# Searching among crystals that contain gallium for a target effective hole mass

Among 14 crystals that contain gallium, one is sought with an effective hole mass of 1.385 mₑ, within 0.100 mₑ. Since each effective hole mass must be calculated with PBEsol in VASP, the candidates are taken one by one. Before the present calculations, all structures were relaxed with PBE. The table below lists the band gap of every candidate, taken from earlier calculations.

| candidate | structure | band gap (eV) |
|---|---|---|
| GaIn2BiO6 | R3 | 1.96 |
| AlGa4In3P8 | Pm | 0.93 |
| Sr2GaAgO4 | P4/mmm | 1.40 |
| Al5GaInAs6P | Cm | 1.07 |
| Sc2AlGaN4 | Pmm2 | 1.33 |
| YGaO3 | R3c | 3.34 |
| GaAl3N4 | Cm | 3.28 |
| ScZnGaO4 | Imma | 2.46 |
| AlGaInN3 | Cc | 1.51 |
| AlGaSe3 | Cc | 1.19 |
| Ga7Sb3AsP3 | R3 | 0.37 |
| AlGa4InN6 | Cm | 1.49 |
| AlGa2As2P | P3m1 | 0.72 |
| YSc2GaN4 | R3m | 0.47 |

Earlier results for crystals that contain gallium show that those with a larger band gap mostly have a larger effective hole mass. This guides the choice of the next candidate.

The search opens with YSc2GaN4. Its effective hole mass is 0.633 mₑ.

The result falls short of the target. The next candidate therefore has a larger band gap: AlGaSe3 (1.19 eV), which gives 1.145 mₑ.

According to a straight line through the last two points, the target lies at a band gap of about 1.53 eV. The remaining candidate closest to this is AlGaInN3 (1.51 eV), giving 0.430 mₑ.

For AlGaInN3, the value moved away from the target, contrary to the rule of thumb. Evidently the band gap does not decide the outcome alone, and the search goes on. Since the value lies below the target, ScZnGaO4 follows, with its larger band gap of 2.46 eV. It yields 1.317 mₑ.

This crystal is therefore the one that was sought, and the search ends here.